Using rVV10 in VASP 6.6.1, the minimum direct gap is calculated for one candidate after another, in order to find which of 11 crystals of two elements reaches 0.768 eV within 0.020 eV. The mean nearest-neighbour distance of each candidate is known from earlier calculations and is listed below.

```
candidate           mean nearest-neighbour distance (Å)
AlSb (zinc blende)                                2.712
HfSe2 (CdI2 type)                                 2.707
GeTe (Pnma)                                       2.901
Sb2S3 (Pnma)                                      2.568
CdS (zinc blende)                                 2.575
GeTe (R3m)                                        2.880
PtS2 (P6_3mc)                                     2.431
B4C (R-3m)                                        1.621
SnS2 (R-3m)                                       2.625
GeSe (wurtzite)                                   2.635
PbTe (rock salt)                                  3.305
```

The choice is guided by earlier results for crystals of two elements: where the mean nearest-neighbour distance is larger, the minimum direct gap mostly takes a smaller value.

For HfSe2, the first candidate, the calculation gives 1.365 eV. As the value exceeds the target, the next candidate should have a larger mean nearest-neighbour distance. This is PbTe, at 3.305 Å, which gives 0.777 eV. As this agrees with the target value of 0.768 eV within the tolerance, this crystal is the one sought.